**Finding the pressure that gives GaB5P2N4 (Cm) a chosen volume per atom**

Here we search for one setting. What pressure brings the volume per atom of GaB5P2N4 (Cm) to 11.919 Å³? We accept any result within 0.040 Å³. The runs use UPET with PET-OMAD-S+D3(BJ). We can only run the calculation at a fixed set of settings. These are 0, 0.5, 1 and 2 GPa.

First try: 0 GPa. This gives 12.166 Å³. So far the value is too high. Since pressure lowers the volume per atom, the search moves to 1 GPa. That run gives 11.648 Å³.

From a straight line through the last two results, we expect the target near 0.48 GPa. The nearest setting on offer is 0.5 GPa. There we get 11.902 Å³. This is within the tolerance, and the search ends. In total we made three runs.